For NaF (rock salt), the biaxial strain in the (001) plane giving a band gap of 10.621 eV within 0.008 eV is located with G0W0@PBE calculations in VASP 6.6.1. All crystal structures were relaxed beforehand with PBEsol. Calculations are available only at -0.5, 0, +0.5 and +1 %.

The calculation at 0 % comes first and gives 10.565 eV.
Too low, but with one run the direction is unknown. A second run at −0.5 % gives 10.618 eV.
The target of 10.621 eV is thus met within tolerance, after two runs.